The question addressed here was at which biaxial strain in the (001) plane the minimum direct gap of TiO2 (Pnma) would equal 3.01 eV to within 0.01 eV. It was answered with PBEsol calculations in VASP 6.6.1. The grid of settings comprised -4.5, -3, -1.5 and 0 % only.

The initial setting was -1.5 %, giving 3.19 eV. A second run was needed to determine the direction, because the value was too high. At 0 % it gave 3.29 eV. From the last two points, a linear estimate put the target at roughly -4.2 %. The closest setting, -4.5 %, was used next and gave 3.01 eV. The value was within the tolerance, and the search was complete after three runs.